Screening crystals that contain silicon for a target elastic constant C33

We search 11 crystals that contain silicon for an elastic constant C33 of 294.19 GPa. The tolerance is 10.00 GPa. Candidates are calculated one after the other with PET-MAD-S 1.6 in UPET. Earlier calculations provide the following values of volume per atom.

```
candidate         volume per atom (Å³)
RuSiGe (P4/nmm)                 15.126
Si6SnC9 (P3m1)                  10.638
Si4Ge3SnC8 (R3m)                11.658
SiPbC2 (I-42d)                  13.883
ZnIr2Si2 (P-3m1)                14.611
SiGeSn2 (P3m1)                  28.183
Si3As3N (P6_3/m)                20.512
SiPbAs2 (I-42d)                 25.490
Si7Sn (I-42m)                   21.747
TiW2Si5Ge (I4mm)                13.761
BeSiN2 (P-6m2)                   9.579
```

Among crystals that contain silicon, those with a larger volume per atom mostly have a lower elastic constant C33, according to earlier results. The search uses this trend. The first candidate is SiGeSn2. Its elastic constant C33 comes out at 113.53 GPa. Below the target, the search moves to a smaller volume per atom and takes Si3As3N (20.512 Å³). This gives 124.73 GPa. Since this is too low, a crystal with a smaller volume per atom is taken next: Si4Ge3SnC8, with a volume per atom of 11.658 Å³, which gives 461.70 GPa. A linear estimate from the last two results points to a volume per atom near 16.059 Å³. The closest remaining candidate is RuSiGe (15.126 Å³). Its result is 302.32 GPa. This crystal is the one sought, and the search stops.